Finding the number of layers at which InS (R-3m) reaches a given minimum direct gap

Search for the number of layers that brings the minimum direct gap of InS (R-3m) to 2.7 eV, within 0.1 eV, using HSE06+D3 calculations in VASP. We are restricted to 1, 2, 3 and 4 layers. Any other setting cannot be run.

First run at 2 layers: 2.2 eV. That is below the target. With only one point the direction is unclear, so a second run at 3 layers, giving 2.1 eV. The value moved the wrong way. Switched to the opposite side, 1 layer, which gives 2.7 eV. Inside the tolerance, so search finished. Total: three runs.

Summary of the runs above, earliest first.

```
layers  minimum direct gap (eV)
2                           2.2
3                           2.1
1                           2.7
```